# Matching a target maximum zone-centre phonon frequency without LO shift within crystals of three elements

I looked for a crystal among 16 crystals of three elements whose maximum zone-centre phonon frequency without LO shift is 595.8 cm⁻¹, allowing 30.0 cm⁻¹ either way, using PET-OMat-S in UPET 0.3.1 on one candidate at a time. For reference, here is the bulk modulus of every candidate from earlier calculations.

| candidate | bulk modulus (GPa) |
|---|---|
| Hf2CN (P4/mmm) | 247.7 |
| Ta3Nb5C8 (P3m1) | 270.2 |
| CdHgS2 (R3m) | 51.1 |
| Ni2TeSe (P-3m1) | 101.4 |
| In2Ni2Cu (P3m1) | 102.8 |
| Cd6HgTe7 (R3m) | 33.9 |
| HfSi5N8 (R-3m) | 248.0 |
| Sc4InN5 (Immm) | 186.8 |
| Si6GeC7 (I-4m2) | 201.6 |
| MnNi2Sn (Heusler) | 141.2 |
| MoSiGe (P4/nmm) | 166.9 |
| KIrS2 (P-3m1) | 69.0 |
| In8Sb3As5 (Pmm2) | 43.0 |
| Fe9Pt2Ge (Cmmm) | 141.1 |
| BaCaSb4 (Pm) | 31.4 |
| NiAuPd2 (P3m1) | 160.7 |

Earlier results for crystals of three elements show that those with a higher bulk modulus mostly have a higher maximum zone-centre phonon frequency without LO shift. I use this to guide the choice.

The first run, on Si6GeC7, gives 916.6 cm⁻¹.

Too high, so I move to a lower bulk modulus and pick Ni2TeSe (101.4 GPa). The result is 223.5 cm⁻¹.

Going by a straight line through the last two results, the target lies near a bulk modulus of 155.2 GPa. The closest remaining candidate is NiAuPd2, at 160.7 GPa, which gives 233.5 cm⁻¹.

The result is too low. Next is Sc4InN5, whose bulk modulus is higher at 186.8 GPa, and it gives 609.0 cm⁻¹.

I stopped here, since this crystal fits the target of 595.8 cm⁻¹.